Among 11 crystals of space group Imm2, we look for one with a mean nearest-neighbour distance of 2.3719 Å within 0.0400 Å. MACE-MPA-0 calculations in MACE handle one candidate after the other. The following table gives the known mean atomic mass for all candidates.

```
candidate    mean atomic mass (u)
La3Sc                         115
In3As2N                        85
TaNbN2                         75
Cd3TeSeS                       96
Si4Ge4SnC                      53
TiVMoN3                        39
MgZn2O3                        34
Sn2Pb3Te3S2                   131
Hf2TaC                        137
RbInPdO3                       59
Mg3Te2Se                       68
```

For crystals of space group Imm2, earlier results link a higher mean atomic mass to a larger mean nearest-neighbour distance in most cases, and the choice of the next candidate follows this trend.

The search begins with RbInPdO3, which gives 2.1330 Å.

The result falls short of the target. We pick TaNbN2, with a higher mean atomic mass of 75 u, and obtain 2.2231 Å.

From a straight line through the last two points, the target lies at a mean atomic mass near 101 u. The nearest remaining crystal, Cd3TeSeS at 96 u, returns 2.6798 Å.

A linear estimate from the last two results places the target near a mean atomic mass of 82 u. The closest remaining candidate is In3As2N, at 85 u, which yields 2.3584 Å.

This crystal meets the target, and the search ends.